The pressure at which AlBAs2 (P-4m2) reaches a target lattice parameter c

At which pressure does the lattice parameter c of AlBAs2 (P-4m2) come to 5.357 Å, within 0.005 Å? Calculations with PBEsol in Quantum ESPRESSO 7.5 are used to answer this. Calculations are available only at the following settings: 0, 2, 4 and 6 GPa.

Starting at 0 GPa, the result is 5.420 Å. As the result to date is too high, and because pressure usually shortens the lattice parameters, the search moves to 4 GPa. This gives 5.366 Å. Continuing in the same direction, the next run is made at 6 GPa, and gives 5.343 Å. The search ends without a suitable setting. The target of 5.357 Å lies between the results for the adjacent settings 4 GPa and 6 GPa, yet both fall outside the tolerance. The closer of the two is 4 GPa, with 5.366 Å. A straight line between them reaches the target at roughly 4.8 GPa.